For 11 films with (110) faces that contain fluorine I look for an ionisation energy of 8.0 eV, allowing 0.2 eV. The ionisation energy is calculated in the unnamed plane-wave code with r2SCAN, one candidate after another. The band gap of each candidate is known from earlier calculations and is listed below.

```
candidate       crystal structure    film  band gap (eV)
HfNF(110)            half-Heusler  16.3 Å          3.598
Cs2PtH3F3(110)               Fmm2  12.4 Å          2.972
SrGeF6(110)                 Fm-3m   5.9 Å          6.437
LiF(110)                rock salt  10.1 Å          6.948
La2SeNF(110)                 C2/m  15.1 Å          2.407
SrF2(110)                fluorite  10.4 Å          6.288
K2NaAlF6(110)               Fm-3m  11.5 Å          6.425
Cs3AlF6(110)                Fm-3m  13.0 Å          5.885
Li2VO2F(110)                 C2/m   7.9 Å          0.639
K2SiF6(110)                 Fm-3m   8.6 Å          7.857
Cs2SiF6(110)                Fm-3m  12.5 Å          7.451
```

In earlier results for films with (110) faces that contain fluorine, crystals with a larger band gap mostly had a higher ionisation energy. I rely on this when picking the next candidate.

Beginning with La2SeNF(110), I get 4.4 eV. Since the result lies below the target, I choose a candidate with a larger band gap. It is LiF(110) (6.948 eV), and the result is 7.6 eV. A linear estimate from the last two results places the target near a band gap of 7.516 eV. The closest remaining candidate is Cs2SiF6(110) (7.451 eV). It gives 8.2 eV. So this is the crystal the search was meant to find.